**Which of the crystals that contain phosphorus meets a target density?**

From a pool of 10 crystals that contain phosphorus, one candidate at a time is calculated with PBEsol in VASP, with the goal of finding a density of 3.677 g/cm³ to within 0.070 g/cm³.

The candidates and their known values of the mean atomic mass are given in the following table.

| candidate | mean atomic mass (u) |
|---|---|
| Ti2P (P-62m) | 42.2 |
| Ga3B2P5 (R3m) | 38.6 |
| AlInP2 (Pmn2_1) | 50.9 |
| In3AsP2 (Cmc2_1) | 80.2 |
| Al2Ga5InP8 (Cm) | 47.8 |
| In8Sb4AsP3 (P3m1) | 98.3 |
| Si2BP (I-42d) | 24.5 |
| In2B5Sb5P2 (Cm) | 68.2 |
| Al2Ga2InP5 (I-4m2) | 46.3 |
| Ga4InSb4P (I-4) | 91.2 |

In the case of crystals that contain phosphorus, earlier work shows that a higher mean atomic mass is largely associated with a higher density, and the search is steered accordingly.

For the first candidate, Ga4InSb4P, the calculated density is 5.484 g/cm³. The result is above the target, so AlInP2, with a lower mean atomic mass of 50.9 u, is calculated next and gives 3.719 g/cm³. The result agrees with 3.677 g/cm³ within the tolerance, so this crystal is the one sought.